Which of 11 films with (001) faces has an ionisation energy of 5.26 eV, within 0.10 eV? The ionisation energy is calculated with PBE in CP2K, one candidate at a time. Before these calculations, all structures were relaxed with a different method, PBEsol.

From earlier calculations, the candidates have the following band gaps:

| candidate | crystal structure | film | band gap (eV) |
|---|---|---|---|
| Ir2SbAsS2(001) | P2_1 | 17.7 Å | 0.46 |
| ZnWO4(001) | P2/c | 9.8 Å | 2.94 |
| CaMgSi(001) | Pnma | 4.1 Å | 0.55 |
| MnWO4(001) | P2/c | 10.0 Å | 1.08 |
| TaAlO4(001) | C2/m | 18.5 Å | 3.91 |
| YNbO4(001) | P2/c | 7.9 Å | 3.54 |
| SiGeO4(001) | C2 | 19.0 Å | 2.81 |
| BiVO4(001) | I4_1/a | 8.7 Å | 1.87 |
| YGaO3(001) | C2/m | 18.1 Å | 1.72 |
| SrHfO3(001) | Pnma | 5.7 Å | 3.24 |
| Hf3SnO8(001) | Immm | 10.2 Å | 1.81 |

Guide for the search: in earlier results for films with (001) faces, a larger band gap mostly came with a higher ionisation energy.

The first candidate is YGaO3(001), with an ionisation energy of 6.68 eV. Above the target: the next choice is CaMgSi(001), with a smaller band gap of 0.55 eV, giving 2.69 eV. A straight line through the last two points reaches the target at a band gap near 1.30 eV. Closest among the rest is MnWO4(001), with 1.08 eV, giving 5.34 eV. That meets the tolerance. The search ends here after three runs.